The aim is to find the biaxial strain in the (110) plane at which the mean nearest-neighbour distance of ZnCo2S4 (spinel) equals 2.249 Å to within 0.001 Å. Calculations were performed with PET-OMAD-S in UPET. Within this data set, the setting takes the values -1.2, 0, +1.2 and +2.4 % only.

The first run, at 0 %, gives 2.241 Å.

The result is too low. The side of the next step is fixed by the fact that stretching a crystal usually moves its atoms apart, and the run at +2.4 % gave 2.256 Å.

A straight line through the last two runs reaches the target at about +1.3 %. The nearest available setting is +1.2 %, which gives 2.249 Å.

This value lies within the tolerance of the target, and the search stops here.

All runs are summarized in the table below, in the sequence in which they were carried out.

```
strain (%)  mean nearest-neighbour distance (Å)
0                                         2.241
2.4                                       2.256
1.2                                       2.249
```